We have 14 crystals of two elements and want the one whose density is 4.58 g/cm³, within 0.30 g/cm³. Each candidate gets its own PBE calculation in the unnamed code, one after another. We already know the mean atomic mass of all the candidates:

| candidate | structure | mean atomic mass (u) |
|---|---|---|
| Si2C3 | P-3m1 | 18.44 |
| Mg2Be | rutile | 19.21 |
| WC | P-6m2 | 97.93 |
| CdH | rock salt | 56.71 |
| HfF2 | I4/mmm | 72.16 |
| CdH6 | F-43m | 16.92 |
| RbAl2 | P6/mmm | 46.48 |
| ZnS | I-4m2 | 48.72 |
| Na2Os | P6_3/mmc | 78.74 |
| MoSi2 | Fddd | 50.71 |
| OsBr2 | P6_3/mmc | 116.68 |
| RuB4 | Pm-3m | 28.86 |
| GaGe2 | I4/mmm | 71.66 |
| RuSn3 | R-3m | 114.30 |

Earlier results for crystals of two elements show that a higher mean atomic mass mostly goes with a higher density, and we use that to pick the next candidate. The first candidate is Na2Os, with a density of 6.99 g/cm³. We're above the target, so we pick CdH, whose mean atomic mass of 56.71 u is lower. That gives 6.71 g/cm³. The result is too high, so a crystal with a lower mean atomic mass comes next: RbAl2, with a mean atomic mass of 46.48 u. It gives 2.59 g/cm³. A straight line through the last two results puts the target at a mean atomic mass of about 51.42 u. Among the candidates left, MoSi2 comes nearest with 50.71 u, and it gives 6.21 g/cm³. The value lies above the target. A crystal with a lower mean atomic mass should help, so ZnS (48.72 u) is next, giving 4.09 g/cm³. We were aiming for 4.58 g/cm³, and combining everything computed so far with the rule we searched by, the wanted crystal should have a mean atomic mass between 48.72 u and 50.71 u. The trouble is that no untried candidate lies in that range. Across five runs, the closest value was 4.09 g/cm³, for ZnS.